Searching films with (100) faces that contain antimony for a given surface energy

The task is to find, among 12 films with (100) faces that contain antimony, one whose surface energy is 0.47 J/m² to within 0.02 J/m². Each candidate is calculated separately with PBE in GPAW. From earlier calculations we know the mean nearest-neighbour distance of each candidate. These values are collected below.

```
candidate	crystal structure	film	mean nearest-neighbour distance (Å)
BaCdSbF(100)	P4/nmm	4.6 Å	2.6951
NaZnSb(100)	P4/nmm	4.5 Å	2.7947
AlGa2Sb3(100)	I-4m2	8.8 Å	2.6776
AlIn2SbAs2(100)	Imm2	8.7 Å	2.6030
AlGa4Sb5(100)	Imm2	8.8 Å	2.6763
Al2GaSbAs2(100)	I-4m2	6.3 Å	2.5233
In2SbAs(100)	Pmn2_1	6.8 Å	2.7165
AlGa2Sb2As(100)	Imm2	6.4 Å	2.5896
Ga3Sb2As(100)	Imm2	4.3 Å	2.5226
BiSbSe3(100)	Pnma	5.8 Å	2.7062
Ga5Sb2As3(100)	C2	4.7 Å	2.5915
CoSbS(100)	Pmn2_1	9.1 Å	2.2681
```

The choice is guided by earlier results for films with (100) faces that contain antimony, in which a larger mean nearest-neighbour distance mostly comes with a lower surface energy.

We begin with In2SbAs(100). Its surface energy comes out as 0.42 J/m². The value falls short of the target, which points to a crystal with a smaller mean nearest-neighbour distance. AlGa2Sb3(100) has 2.6776 Å, and its calculation gives 0.47 J/m². This crystal meets the target of 0.47 J/m² within the tolerance, so it is the one we wanted.